## Search for the biaxial strain in the (010) plane that gives Zn3Pt3Sn2 (Pmm2) a target in-plane stress

The question is at which biaxial strain in the (010) plane the in-plane stress of Zn3Pt3Sn2 (Pmm2) reaches -0.925 GPa, within 0.200 GPa. Calculations with PET-MAD-S 1.6 in UPET 0.3.1 answer it. Runs are possible only at the following settings: -2, -1, +1 and +2 %.

The first run is made at -2 %. It gives -1.852 GPa.

The current value is too low. It is known that more stretching needs more tensile stress. The next setting is chosen on that basis. The run uses +1 %. It gives 1.173 GPa.

By a straight line through the last two points, the target lies near -1.1 %. -1 % is the nearest setting available. It yields -1.002 GPa.

This lies within the tolerance. The search ends after three runs.